Aim: the biaxial strain in the (001) plane that brings the volume per atom of MnCoNi6 (P4/mmm) to 11.383 Å³, within 0.020 Å³. Method: MACE-MPA-0 in MACE. The set of settings I can compute is fixed to 0, +1.5, +3 and +4.5 %, and no other setting can be checked.

I start at +3 %. The result is 11.497 Å³. The last run left the value too high. Given that stretching a crystal usually gives it more volume, the next setting should be 0 %. With it I get 11.224 Å³. From a straight line through the last two results, I expect the target near +1.7 %. At +1.5 %, the nearest setting I can use, the result is 11.372 Å³. That meets the target of 11.383 Å³ within the tolerance, and the search ends after three runs.